The goal was to identify which of 11 crystals of space group I-4m2 has a Fermi velocity of 6.8 ×10⁵ m/s to within 0.4 ×10⁵ m/s. For this purpose, the Fermi velocity was calculated with PBEsol in VASP 6.6.1, one candidate after another. Earlier calculations provide the volume per atom for each candidate, and these values are collected in the following table.

```
candidate  volume per atom (Å³)
Fe2CoNi                    10.8
NbGa2Ru                    14.9
AlCu2Pt                    12.9
MgAl2Ga                    17.4
MgGaIn2                    22.0
TaAl2Ni                    14.4
CoNi2Cu                    10.6
InNiAu2                    16.1
MgCdSi                     21.7
AlSb                       22.7
Cu2AgRu                    13.3
```

For crystals of space group I-4m2, a larger volume per atom has mostly been found alongside a higher Fermi velocity in earlier results, which informed the order in which candidates were examined.

The first candidate, CoNi2Cu, gives a Fermi velocity of 2.5 ×10⁵ m/s. This is below the target, so we turned to a crystal with a larger volume per atom, namely NbGa2Ru (14.9 Å³), which gives 3.9 ×10⁵ m/s. The value falls short of the target, and we therefore selected MgAl2Ga, whose volume per atom of 17.4 Å³ is larger. Its calculation gives 12.3 ×10⁵ m/s. A straight line through the last two results puts the target at a volume per atom of about 15.8 Å³. Of those left, InNiAu2 comes nearest (16.1 Å³), and it gives 6.6 ×10⁵ m/s. This candidate is accordingly the crystal in question, which brought the search to an end.